Calculations with PET-OMat-S in UPET show at which strain along [110] under uniaxial stress the uniaxial stress of ErZn (CsCl type) comes to -0.77 GPa, within 0.20 GPa. Only the settings -2, -1, +1 and +2 % are available for runs.

At -2 %, the first run yields -1.76 GPa. The current result is too low. Because more stretching needs more tensile stress, the search turned to -1 %, which gave -0.88 GPa. The value falls within the tolerance. The search took two runs in all.